For InCuO2 (R-3m), find the pressure that gives a lattice parameter a of 3.21 Å, to within 0.01 Å. You compute each setting with PET-OMAD-S in UPET 0.3.1. For this task, you pick your runs from 0, 3, 6 and 9 GPa and from nothing else.

A first calculation at 6 GPa gives 3.24 Å.
So far the result is too high. We know that pressure usually shortens the lattice parameters. This tells us which side to search, and the next run uses 9 GPa, which gives 3.21 Å.
With this result the search is complete.